Using VASP with PBE, we searched for the biaxial strain in the (001) plane that brought the mean nearest-neighbour distance of Fe3Ni2 (P4/mmm) to 2.468 Å, within a tolerance of 0.004 Å. Only the settings -2.4, -1.2, 0, +1.2 and +2.4 % were available for the calculations.

A first calculation was performed at -2.4 % and yielded 2.436 Å. The value obtained so far was too low. Since stretching a crystal usually moves its atoms apart, the search moved to -1.2 %, which gave 2.466 Å. The target of 2.468 Å was thus met within the tolerance, and no further runs were made.